What share of O replaced by N puts the gap between filled and empty levels of ScGaO3 (C2/m) at -0.1 eV? Within 0.2 eV is good enough. We try settings one by one with PBEsol in VASP 6.6.1. Runs are possible at 0, 5.56, 8.33 and 16.67 %. That's the full list.

Start with 5.56 %. It comes out at 0.7 eV. The value is too high. To see which way it moves, we need a second run. At 0 % it's 3.4 eV. Draw a straight line through the last two runs. It hits the target at about 7.2 %. The nearest setting we can use is 8.33 %. There we get 0.6 eV. We're closer, but not there yet. Keep going, to 16.67 %. That gives 0.0 eV. That is inside the tolerance. We end the search after four runs.